Which of 13 crystals of space group P-43m has a lattice thermal conductivity at 300 K of 22 W/(m K), within 4 W/(m K)? The lattice thermal conductivity at 300 K is calculated with PBEsol in VASP, one candidate at a time. Each candidate's Debye temperature is known from earlier calculations and appears in the following table.

| candidate | elastic Debye temperature (K) |
|---|---|
| Ga4AsP3 | 404.02 |
| Cd4TeSe3 | 173.97 |
| Mg3ZnSe4 | 243.90 |
| Ga4SbAs3 | 305.86 |
| ZnHg3S4 | 193.10 |
| Ga3InP4 | 386.58 |
| Al4SbP3 | 430.70 |
| Al3InAs4 | 331.16 |
| B4SbP3 | 787.70 |
| Al3GaP4 | 499.51 |
| AlGa3P4 | 450.55 |
| In4BiP3 | 231.89 |
| AlB3As4 | 549.51 |

Within crystals of space group P-43m, Debye temperature and lattice thermal conductivity at 300 K mostly rise together in earlier results, with a higher Debye temperature giving a higher lattice thermal conductivity at 300 K. This guides which candidate comes next.

Ga3InP4 comes first. Its lattice thermal conductivity at 300 K is 56 W/(m K). Too high, so the search moves to a lower Debye temperature. In4BiP3, at 231.89 K, gives 8 W/(m K). By a straight line through the last two results, the target lies at a Debye temperature of roughly 277.01 K. Next is Ga4SbAs3 (305.86 K), with a result of 23 W/(m K). Its result matches the target of 22 W/(m K) within the tolerance, and the search stops after three runs.